We searched 13 films that contain mercury for an electron affinity of 4.469 eV within 0.040 eV, running HSE06 in VASP on one candidate at a time. Before these calculations, the crystal structures were relaxed with r2SCAN.

Each candidate's band gap, taken from earlier calculations, is given in the table.

| candidate | crystal structure | film | band gap (eV) |
|---|---|---|---|
| Hg5TeSe4(100) | I-4m2 | 8.8 Å | 1.19 |
| GaHgSbTe(11-20) | R3m | 6.6 Å | 0.91 |
| HgSe(11-20) | wurtzite | 8.9 Å | 1.54 |
| HgCdTe2(11-20) | R3m | 7.0 Å | 1.71 |
| ZnHgSeS(11-20) | R3m | 4.0 Å | 2.75 |
| CdHgSeS(11-20) | P3m1 | 6.4 Å | 2.35 |
| Zn2CdHg3Te6(010) | Cm | 13.4 Å | 1.62 |
| CdHgTeS(11-20) | P3m1 | 8.7 Å | 1.88 |
| BeCdHgSe3(11-20) | P3m1 | 8.1 Å | 2.20 |
| Ag2HgGeSe4(100) | I-42m | 14.7 Å | 1.13 |
| CdHg4S5(100) | Imm2 | 6.2 Å | 1.89 |
| ZnHg4Te5(11-20) | R3m | 9.1 Å | 1.45 |
| ZnCd2Hg3Te3S3(010) | Cm | 19.5 Å | 0.89 |

Among films that contain mercury, earlier results had shown that the electron affinity was mostly smaller where the band gap was larger. We used this to pick candidates.

The electron affinity of ZnCd2Hg3Te3S3(010), the first candidate, was 4.790 eV.

Too high: the next choice was Hg5TeSe4(100), whose band gap was larger at 1.19 eV. The result was 4.453 eV.

This was the crystal the search had been looking for, found after two runs.